For PdPtTe2 (P-3m1), we search for the strain along [1-100] under uniaxial stress that brings the volume per atom to 21.125 Å³, within 0.008 Å³. Each run uses PBEsol in GPAW. The available runs use -1.2, 0, +1.2 and +2.4 %, and nothing lies in between.

We start at +2.4 % and obtain 21.230 Å³. The current result is too high. Since stretching a crystal usually gives it more volume, the next run moves to 0 %, which gives 21.142 Å³.

The value moves toward the target without reaching it. A run further on, at -1.2 %, returns 21.102 Å³. Neither -1.2 % nor 0 % reaches the target within the tolerance, although their results lie on either side of 21.125 Å³, and no setting exists between them. The search therefore reports 0 %, the closer of the two, with 21.142 Å³. Connecting the two results by a straight line gives about -0.5 % for the target.

The following table collects all the runs from this section in the order of calculation.

| strain (%) | volume per atom (Å³) |
|---|---|
| 2.4 | 21.230 |
| 0 | 21.142 |
| -1.2 | 21.102 |